**Search for a target band gap among crystals that contain gallium**

Among 14 crystals that contain gallium, one with a band gap of 2.4 eV within 0.1 eV is sought. Each candidate is calculated separately using TASK in GPAW. The geometries were taken from earlier relaxations with PBEsol. The table lists the mean atomic mass of the candidates, which is already available.

```
candidate  structure  mean atomic mass (u)
GaInO3           R-3                  46.5
GaInN2         P-4m2                  53.1
GaInSb2        P-4m2                 107.0
AlGa2N3         Immm                  34.7
GaAlP2         P-4m2                  39.7
Ga2CdS4          I-4                  54.3
ScGaN2        P4/mmm                  35.7
LuGaO3          P3m1                  58.5
AlGa2InP4      I-42m                  50.6
Ga2SbAs         P3m1                  84.0
GaInAs2        P-4m2                  83.6
GaInAsP         Pmm2                  72.6
Ga2AgAuS4     P222_1                  71.6
GaInP2         P-4m2                  61.6
```

For crystals that contain gallium, earlier results indicate that the band gap is mostly smaller when the mean atomic mass is higher. This rule guided the next choice.

For the first candidate, GaInN2, the result is 1.2 eV. The value is under the target. Next is AlGa2N3, whose mean atomic mass is lower, at 34.7 u. The result is 2.7 eV. From the last two results, a linear estimate gives roughly 38.4 u for the mean atomic mass. The candidate left that comes nearest is GaAlP2 (39.7 u). It gives 2.4 eV. The search ends here, as this crystal fits the target. In total, three runs were made.